We search 13 crystals that contain aluminium for a formation energy of −0.3083 eV/atom within 0.0600 eV/atom. The formation energy of each candidate is calculated separately with PBEsol in VASP.

The mean atomic mass of each candidate is already known and is listed below.

| candidate | structure | mean atomic mass (u) |
|---|---|---|
| AlCu2Ag | P3m1 | 65.5 |
| Nb12Al2GaSn | Fm-3 | 84.8 |
| ScNb2AlO8 | C222 | 32.1 |
| ScAlGa2S6 | R3 | 40.4 |
| AlGa2InSb4 | Pmm2 | 96.0 |
| Al2Co2Cu | R3m | 47.1 |
| YAl2GaN4 | Pmm2 | 33.6 |
| YSc2AlN4 | P2/m | 32.7 |
| Al5InSb4As2 | Cm | 73.9 |
| AlGa2In2N5 | R-3m | 46.6 |
| AlGa2As2N | Imm2 | 55.0 |
| Sc2Al3Ga | R-3m | 40.1 |
| AlNi2Cu | P4/mmm | 52.0 |

For crystals that contain aluminium, earlier results link the mean atomic mass to the formation energy. Those with a higher mean atomic mass mostly have a higher formation energy. The search makes use of this trend.

The first candidate is ScNb2AlO8, with a formation energy of −3.0059 eV/atom. The result is below the target. A higher mean atomic mass is chosen next: Nb12Al2GaSn, with 84.8 u, which gives −0.2022 eV/atom. The result is above the target. A lower mean atomic mass is chosen next: AlCu2Ag, with 65.5 u, which gives −0.0832 eV/atom. The result for AlCu2Ag moved away from the target, against the rule of thumb. The mean atomic mass is therefore not all that counts. Since the value is too high, AlGa2As2N is taken next for its lower mean atomic mass of 55.0 u. The result is −0.3105 eV/atom. This crystal meets the target within the tolerance. The search is complete.